## Selecting a crystal with a prescribed band gap from crystals that contain zirconium

This section searches 12 crystals that contain zirconium for a band gap of 0.71 eV, with a tolerance of 0.10 eV. Each candidate is calculated in turn with LDA using GPAW 26.7.0. Before these calculations, all structures were relaxed with r2SCAN. For all candidates, the mean atomic mass is already available, as listed below.

| candidate | mean atomic mass (u) |
|---|---|
| BaCa3Zr4O12 (P-42m) | 41 |
| ZrGe5Pb4 (I-4) | 128 |
| ZrTeO (P4/nmm) | 78 |
| ZrTiNbN3 (Imm2) | 46 |
| ZrTiPb2O6 (P4mm) | 65 |
| Zr2InC (P6_3/mmc) | 77 |
| ZrNbPb2O6 (Fm-3m) | 69 |
| SrZrAl2O6 (P4/mmm) | 33 |
| ZrZnCu2Se4 (I-42m) | 75 |
| Sr6ZrO8 (Fm-3m) | 50 |
| ZrSiGeO6 (P2) | 32 |
| ZrHf2SiO8 (Pm) | 50 |

Within crystals that contain zirconium, earlier results link a higher mean atomic mass to a smaller value of band gap in most cases. The candidates are chosen accordingly.

For Sr6ZrO8, the first candidate, the calculation gives 3.68 eV. This result is too high, so the next candidate has a higher mean atomic mass: ZrTeO, with 78 u. It gives 0.54 eV. To raise the value, the next candidate is ZrZnCu2Se4, with a lower mean atomic mass of 75 u. Its result is 0.73 eV. With this result the search for a crystal matching 0.71 eV is complete.